The lattice parameter c of SrAg2Si2 (I4/mmm) should come to 10.45 Å, within 0.01 Å. Calculations in VASP with PBE show at which pressure this happens. Runs are possible only at 0, 1, 2, 3 and 4 GPa.

We start at 0 GPa and get 10.52 Å. Because pressure usually shortens the lattice parameters, a value that is too high calls for a step toward 2 GPa. That run yields 10.45 Å. With 10.45 Å at 2 GPa, the search ends after two runs.